I wanted to find the isotropic strain at which the pressure of Be (hcp) reaches -9.7 GPa, within 0.5 GPa, using PBEsol calculations in the unnamed plane-wave code. Only the settings -3, -2.5, -2, -1.5, -1, -0.5, +0.5, +1, +1.5, +2, +2.5 and +3 % are open to me for calculations.

I began with a run at +2.5 %, which gave -8.2 GPa.

At this point the result is too high. I know that compressing the lattice raises the pressure, so the next setting to try is +3 %. It gave -9.5 GPa.

The result lies within the tolerance of the target, so no further runs are needed.